We want to find, among 13 crystals of space group Im-3m, a crystal whose band gap is 3.945 eV, allowing 0.300 eV. The band gap is calculated for one candidate after another with HSE06@PBE in GPAW. The crystal structures were relaxed beforehand with r2SCAN. Each candidate's mean atomic mass is known in advance. Here they are.

\begin{tabular}{lr}
\hline
candidate & mean atomic mass (u) \\
\hline
Cs4Sn3PbBr12 & 102.7 \\
LaAl4Bi3O12 & 53.3 \\
YAl3F12 & 24.9 \\
LiMg4B3N6 & 15.8 \\
Cs4Cd3PbBr12 & 101.7 \\
YBi3Cl12 & 71.3 \\
La3Al4BiO12 & 46.3 \\
Cs4CaPb3Br12 & 107.6 \\
Cs4CdPb3Br12 & 111.2 \\
Ca4LiB3N6 & 20.3 \\
Cs4GePb3Br12 & 109.2 \\
Y3AlF12 & 32.6 \\
Cs4SnPb3Br12 & 111.5 \\
\hline
\end{tabular}

Among crystals of space group Im-3m, a higher mean atomic mass has mostly gone with a smaller band gap in earlier results. We use this to decide which candidate to try.

1. The search begins with Cs4SnPb3Br12, whose band gap turns out to be 1.773 eV.
2. Since the value is too low, we pick a candidate with a lower mean atomic mass. That is YBi3Cl12, at 71.3 u, which yields 2.835 eV.
3. If we draw a straight line through the last two results, the target falls at a mean atomic mass of roughly 29.3 u. The closest candidate left is Y3AlF12, at 32.6 u, which yields 8.803 eV.
4. The straight line through the two most recent results meets the target at a mean atomic mass near 64.1 u. So LaAl4Bi3O12 is next, at 53.3 u, and it gives 3.935 eV.

So this is the crystal in question, and no further candidates need to be checked.